Calculations with PBE in VASP are run on one candidate at a time to find which of 9 crystals of space group F-43m has a density of 6.260 g/cm³, within 0.300 g/cm³. Listed below is the mean atomic mass of each candidate, known beforehand.

| candidate | mean atomic mass (u) |
|---|---|
| HfTa4F | 153.5 |
| TaPtS4 | 84.0 |
| MoH5 | 16.8 |
| Cr3B4 | 28.5 |
| Al5N | 24.8 |
| InBiSe4 | 106.6 |
| Ga2N | 51.2 |
| Nb3C5 | 42.3 |
| Si3F4 | 22.9 |

Among crystals of space group F-43m, a higher mean atomic mass has mostly gone with a higher density in earlier results. The choice follows this.

First comes TaPtS4. Its density is 8.844 g/cm³. The last result is too high, so a crystal with a lower mean atomic mass comes next: Nb3C5, at 42.3 u. It gives 4.987 g/cm³. By a linear estimate, the target corresponds to a mean atomic mass of about 56.1 u. Of the remaining candidates, Ga2N is closest at 51.2 u. Its result is 5.329 g/cm³. Search closed without a match. On the results so far and the rule guiding the search, the wanted crystal should have a mean atomic mass between 51.2 u and 84.0 u, but none of the untried candidates falls within that range. The nearest result was that of Ga2N, at 5.329 g/cm³.